I search 11 crystals of space group Pm for an effective electron mass of 0.73 mₑ, allowing 0.02 mₑ. One candidate at a time, I compute the effective electron mass with PBEsol in VASP.

I start from the band gaps found in earlier calculations, listed here for each candidate.

```
candidate       band gap (eV)
ZrGe2SnO6                2.26
Al3Ga5In2N10             0.75
Zr3SiGe2N8               1.99
HfSi2SnO8                2.30
Mg2BeCd2HgS6             1.58
Na6Mn2AsPC2O14           1.42
ScAlGaInAs4              0.58
Sc2Zn2AlGaO8             2.74
Zn6Be2TeSeS6             0.93
Al6Sb2As3P               0.64
Mg2Cd2TeSeS2             0.85
```

Earlier results for crystals of space group Pm show that those with a larger band gap mostly have a larger effective electron mass. I use this to choose the next candidate. I begin with Na6Mn2AsPC2O14 and get an effective electron mass of 0.56 mₑ. The result is below the target. Next I try ZrGe2SnO6, whose band gap is larger (2.26 eV), and obtain 0.72 mₑ. This is the crystal I was looking for, found after two runs.